To find a maximum zone-centre phonon frequency without LO shift of 789 cm⁻¹, within 20 cm⁻¹, among 11 crystals of four elements, we calculate the maximum zone-centre phonon frequency without LO shift of single candidates in turn, with MACE-MPA-0+D3(BJ) in MACE.

The table below lists the mean atomic mass of each candidate, which is already known.

| candidate | structure | mean atomic mass (u) |
|---|---|---|
| NbIBrO | C2 | 79 |
| Ba2SrTi3O9 | Cm | 43 |
| TiPbBi2O6 | R3 | 77 |
| ZnPb2Te2S | P3m1 | 128 |
| In8SiGeO16 | P-1 | 49 |
| AlGa2InS6 | Cm | 47 |
| K4NiPtH4 | P4/mmm | 41 |
| MgZn2CdS4 | Pm | 49 |
| YInCO | P6_3mc | 58 |
| LaSc2BiO6 | R3 | 53 |
| Na2ZnSiO4 | C222_1 | 25 |

Earlier results for crystals of four elements show that those with a higher mean atomic mass mostly have a lower maximum zone-centre phonon frequency without LO shift. We use this to guide the choice.

We begin with In8SiGeO16, for which the calculation gives 752 cm⁻¹.

Too low, then, and so the next candidate should have a lower mean atomic mass. We take AlGa2InS6 (47 u) and find 371 cm⁻¹.

The value for AlGa2InS6 lies further from the target, which the rule of thumb did not predict. So the mean atomic mass is not all that matters, and we go on. We fall short of the target, so the next candidate is Na2ZnSiO4, with a lower mean atomic mass of 25 u. Its result is 932 cm⁻¹.

A linear estimate from the last two results points to a mean atomic mass of about 31 u. Of those left, K4NiPtH4 is nearest at 41 u. It gives 1963 cm⁻¹.

Here the rule of thumb fails: the result for K4NiPtH4 moved away from the target. The mean atomic mass alone does not fix the outcome, and we keep searching. Since we are above the target, we choose a crystal with a higher mean atomic mass. Ba2SrTi3O9, at 43 u, gives 791 cm⁻¹.

The search is finished, since this crystal comes close enough to 789 cm⁻¹. It took five runs.